Which of 11 crystals of space group R-3m that contain silicon has a Fermi velocity of 2.792 ×10⁵ m/s, to within 0.200 ×10⁵ m/s? Each candidate is calculated in turn with r2SCAN in GPAW 26.7.0. Earlier calculations give the following mean nearest-neighbour distance for the candidates:

```
candidate	mean nearest-neighbour distance (Å)
TiVSi2	2.471
SiSn	2.554
Si3Sn	2.536
NbWSi2	2.518
TaWSi2	2.518
NbMoSi2	2.515
TaNbSi2	2.568
Si3Ge	2.480
TaMoSi2	2.517
NbVSi2	2.475
TaVSi2	2.477
```

Among crystals of space group R-3m that contain silicon, a larger mean nearest-neighbour distance has mostly gone with a higher Fermi velocity in earlier results. The search uses this to pick the next candidate.

First, TaMoSi2 is calculated: 3.902 ×10⁵ m/s.

Too high, so NbMoSi2 is chosen next for its smaller mean nearest-neighbour distance of 2.515 Å. Its result is 4.079 ×10⁵ m/s.

NbMoSi2 goes against the expected trend, moving the result away from the target. Other factors besides the mean nearest-neighbour distance must matter. As the result is too high, the search moves to a smaller mean nearest-neighbour distance, choosing Si3Ge (2.480 Å). This gives 8.771 ×10⁵ m/s.

For Si3Ge the result moves away from the target, which shows that the mean nearest-neighbour distance does not decide everything. As the result is too high, the search moves to a smaller mean nearest-neighbour distance, choosing TiVSi2 (2.471 Å). This gives 2.926 ×10⁵ m/s.

This is the crystal being sought, so the search ends here.